Among 14 crystals of space group Cm, the aim was to find one with a band gap of 1.4 eV, within 0.1 eV. Each candidate was calculated separately with r2SCAN in GPAW 26.7.0. Before these calculations, all structures had been relaxed with PBEsol. Before the search began, the mean atomic mass of each candidate was known. It is given below.

```json
[
  {"candidate": "Al2GaSb2As", "mean atomic mass (u)": 73.7},
  {"candidate": "AlGa4InN6", "mean atomic mass (u)": 42.1},
  {"candidate": "Al2GaInP4", "mean atomic mass (u)": 45.3},
  {"candidate": "AlGa2As3", "mean atomic mass (u)": 65.2},
  {"candidate": "ScNbGe2Te8", "mean atomic mass (u)": 108.7},
  {"candidate": "Al3InAs3P", "mean atomic mass (u)": 56.4},
  {"candidate": "Sc3AlIn2N6", "mean atomic mass (u)": 39.6},
  {"candidate": "Ta2MoSi5Ge", "mean atomic mass (u)": 74.5},
  {"candidate": "KPH2SO3", "mean atomic mass (u)": 19.0},
  {"candidate": "YAl2Ga4InN8", "mean atomic mass (u)": 40.5},
  {"candidate": "Ga6Bi5Sb", "mean atomic mass (u)": 132.1},
  {"candidate": "Ga4InAs2P3", "mean atomic mass (u)": 63.6},
  {"candidate": "Si5SnPbC5", "mean atomic mass (u)": 43.9},
  {"candidate": "Mn2TeS", "mean atomic mass (u)": 67.4}
]
```

Earlier results for crystals of space group Cm showed that those with a higher mean atomic mass mostly had a smaller band gap, and this was used to guide the choice of candidates.

1. The first candidate was AlGa4InN6, with a calculated band gap of 2.1 eV.
2. The value was too high. The next candidate therefore had a higher mean atomic mass: Al3InAs3P, with 56.4 u, which gave 1.8 eV.
3. The last two results, joined by a straight line, pointed to a mean atomic mass of about 75.5 u. The next candidate was therefore Ta2MoSi5Ge, with 74.5 u, and it gave 0.0 eV.
4. A linear estimate based on the last two results gave a mean atomic mass of about 60.4 u. The closest remaining candidate, Ga4InAs2P3 at 63.6 u, gave 1.4 eV.

This crystal was therefore the one sought, found after four runs.